I ask at which biaxial strain in the (001) plane the minimum direct gap of Na2Li3F5 (I4/mmm) reaches 7.25 eV, within 0.04 eV, and answer it with PBEsol calculations in VASP. Calculations can be done at -3, -1.5, 0, +1.5 and +3 % and at no other settings.

The run at 0 % comes first and gives 6.97 eV.

The value is below the target. A single run does not tell me the direction, so I try −3 % next and get 7.33 eV.

The target lies between the results at −3 % and 0 %, so I run next at −1.5 %, between the two. It gives 7.15 eV.

The target of 7.25 eV lies between the results for −3 % and −1.5 %, which are neighbouring settings, but neither result is within the tolerance. The closest is −3 %, with 7.33 eV. A straight line between the two results reaches the target at about −2.3 %.